**Which of the crystals that contain boron has the wanted formation energy**

The question is this. Which of 12 crystals that contain boron has a formation energy of -0.48 eV/atom, within 0.07 eV/atom? The formation energy is calculated for one candidate at a time, with r2SCAN in VASP 6.6.1. Earlier calculations give the volume per atom for every candidate. The following table lists them.

```
candidate    structure  volume per atom (Å³)
Al3GaB2N6         P3m1                  9.12
Nb2VB6            R-3m                  8.81
BAsPN             P3m1                 14.44
Al3B3SbP2N3       P31m                 12.33
ReMoB2            P2/c                 10.18
NbMoB4          P6/mmm                  8.97
Al2B4P5N          C222                 13.01
InBN2               Cm                 11.35
HgPb2B2O6         R-3m                 13.39
GaBP2            P-4m2                 15.65
Ru8Ge2BP          I4mm                 13.65
SrGaBO4           Pnma                 11.66
```

The choice is guided by a trend. For crystals that contain boron, those with a larger volume per atom mostly show a higher formation energy.

We begin with ReMoB2. The result is -0.31 eV/atom. This is too high. The next candidate should have a smaller volume per atom. We take NbMoB4, with a volume per atom of 8.97 Å³. It gives -0.51 eV/atom. The result matches the target of -0.48 eV/atom. This crystal is the one sought.